Selection of crystals that contain arsenic with a given minimum direct gap

Which of 9 crystals that contain arsenic has a minimum direct gap of 0.88 eV, within 0.01 eV? The minimum direct gap is calculated with RPBE+D3 in VASP, one candidate at a time.

Each candidate's mean atomic mass is known beforehand and is given here.

```
candidate           mean atomic mass (u)
Al4SbAs3 (P3m1)                       57
Ga3AlAs4 (Amm2)                       67
GaAs (zinc blende)                    72
B2SbAs (P-4m2)                        55
AlAs (wurtzite)                       51
AlInAs2 (Pmn2_1)                      73
AlB3As4 (P-43m)                       45
Al2SbAs (P-4m2)                       63
GaAlAs2 (R3m)                         62
```

Since earlier results for crystals that contain arsenic mostly pair a higher mean atomic mass with a smaller minimum direct gap, the candidates are chosen accordingly.

A first calculation for GaAs gives 0.38 eV.

Below the target, the search moves to a lower mean atomic mass and takes GaAlAs2 (62 u). This gives 0.88 eV.

This result lies within the tolerance, so this crystal is the one looked for.